Question: at which biaxial strain in the (0001) plane does the mean nearest-neighbour distance of GaAlN2 (P3m1) reach 1.9249 Å, within 0.0008 Å? Calculations with PBE in Quantum ESPRESSO are used to answer it. Only the following settings can be checked: -0.5, 0, +0.5 and +1 %.

A first calculation at 0 % returns 1.9228 Å.

At this stage the value is too low. Given that stretching a crystal usually moves its atoms apart, +0.5 % is the setting to try. It returns 1.9267 Å.

Since the results for 0 % and +0.5 % enclose the target of 1.9249 Å and both lie outside the tolerance, no available setting works. Of the two, +0.5 % is closer, giving 1.9267 Å. A straight line between them meets the target near +0.27 %.